The goal is to find, among 11 crystals that contain selenium, one with a maximum zone-centre phonon frequency without LO shift of 413.26 cm⁻¹ ± 10.00 cm⁻¹. Each candidate is calculated with PET-OMat-S in UPET 0.3.1. The table below lists the known mean atomic mass for every candidate.

\begin{tabular}{lr}
\hline
candidate & mean atomic mass (u) \\
\hline
MgZnSeS (P3m1) & 50.18 \\
FeCo3Se8 (R-3) & 72.03 \\
CdSe (NiAs type) & 95.69 \\
Na5AlSe2S2 (P2\_1) & 36.40 \\
Zn3Cd3SeS5 (P3m1) & 64.39 \\
HgCdSe2 (R3m) & 117.74 \\
HgSn2Se3 (P-3m1) & 112.49 \\
RuMoTe2Se2 (P2/m) & 101.69 \\
ZnBePbSe3 (P3m1) & 86.42 \\
ZnSn2Te2Se (P3m1) & 106.16 \\
Sn7Te3Se3S (Cm) & 105.91 \\
\hline
\end{tabular}

Earlier results for crystals that contain selenium show that those with a higher mean atomic mass mostly have a lower maximum zone-centre phonon frequency without LO shift. This guides the choice of the next candidate.

We start with FeCo3Se8. Its maximum zone-centre phonon frequency without LO shift comes out as 266.84 cm⁻¹. Too low. The next candidate, Na5AlSe2S2, has a lower mean atomic mass of 36.40 u and gives 410.45 cm⁻¹. It is the crystal that was looked for, found after two runs.